Problem: find the biaxial strain in the (100) plane for which the minimum direct gap of Mg3Cd2O5 (I4/mmm) equals 2.11 eV within a tolerance of 0.01 eV. Calculations use PBEsol in VASP. Consider only -1.2, 0, +1.2 and +2.4 %, since runs at any other setting are not possible here.

A first calculation at 0 % gives 2.08 eV. This is too low. One run does not show which direction raises the value, so a second run is made at +1.2 %. It gives 1.90 eV.

We reverse direction and calculate at −1.2 %, obtaining 2.10 eV. The tolerance is satisfied, and the search is complete.

The complete sequence of runs is summarized below.

| strain (%) | minimum direct gap (eV) |
|---|---|
| 0 | 2.08 |
| 1.2 | 1.90 |
| −1.2 | 2.10 |